At what biaxial strain in the (0001) plane does the volume per atom of ScInCu2O4 (P-3m1) come to 13.358 Å³ within 0.030 Å³? I determined this with r2SCAN calculations in the unnamed plane-wave code. The available runs cover -1, 0, +1 and +2 % and nothing in between.

At -1 % the result is 12.994 Å³. At this point the value was too low, and it is known that stretching a crystal usually gives it more volume. Following that, I tried 0 %, which gave 13.181 Å³. A linear estimate gives about +0.9 %. The nearest available setting is +1 %, and there the value is 13.368 Å³. That is close enough, so no further runs were needed.